Which strain along [0001] under uniaxial stress brings the mean nearest-neighbour distance of TiS (NiAs type) to 2.441 Å, within 0.001 Å? Calculations with PBEsol, carried out in GPAW, settle this. The settings open to calculation are -1.6, -0.8, 0, +0.8 and +1.6 %.

The first run, at 0 %, gives 2.450 Å. The value so far is too high. It is known that stretching a crystal usually moves its atoms apart. The next setting is therefore −0.8 %, on the side this points to. It gives 2.446 Å. The last two runs define a straight line. It meets the target at roughly −1.80 %, so the next run is at −1.6 %. The value is 2.442 Å. The tolerance is satisfied. The search therefore ends.